Runs with PBE in VASP are used to determine the strain along [001] under uniaxial stress at which Na2MnCl4 (Pbam) has a uniaxial stress of 0.8 GPa, within 0.1 GPa. Runs can be carried out at -3, -1.5, +1.5 and +3 %, and nowhere in between.

Starting at +1.5 %, the result is 0.5 GPa. At this stage the result is too low. It is known that more stretching needs more tensile stress, so the search moved to +3 %, which gave 1.0 GPa. The search stops here with no setting inside the tolerance. Between the neighbouring settings +1.5 % and +3 % the result passes 0.8 GPa, and a straight line through the two results reaches it at roughly +2.4 %. The closest actual result is that of +3 %, 1.0 GPa.